The question: at which pressure does the maximum zone-centre phonon frequency without LO shift of ScInN2 (R-3m) reach 581 cm⁻¹, within 1 cm⁻¹? We answer it with PBEsol calculations in the unnamed plane-wave code. Only 0, 2, 4 and 6 GPa can be used as settings.

The first run is at 4 GPa. It gives 596 cm⁻¹.

The result lies above the target. To see which way to move, we run at 6 GPa. The value there is 603 cm⁻¹.

The last two runs define a straight line. It meets the target at roughly -0.3 GPa. At 0 GPa, the nearest setting, we get 581 cm⁻¹.

Close enough. The search stops after three runs.

The table lists all runs described above, in the order they were made.

```
pressure (GPa)  max. phonon at Γ, no LO shift (cm⁻¹)
4                                                596
6                                                603
0                                                581
```